# Tuning the volume per atom of Si2GeSnO8 (Imm2) by biaxial strain in the (001) plane

For Si2GeSnO8 (Imm2), the biaxial strain in the (001) plane is sought at which the volume per atom equals 9.217 Å³ within a tolerance of 0.030 Å³. The volume per atom is calculated with PBEsol using VASP 6.6.1. Calculations are available only at -2, -1, 0, +1 and +2 %.

A first calculation at 0 % yields 9.337 Å³. So far the result is too high. It is known that stretching a crystal usually gives it more volume. The search therefore moves to -2 %, and the result there is 9.079 Å³. On a linear estimate from the last two points, the target would be met at about -0.9 %. A run at -1 %, the nearest setting available, gives 9.206 Å³. This is within the tolerance of the target, and the search ends here.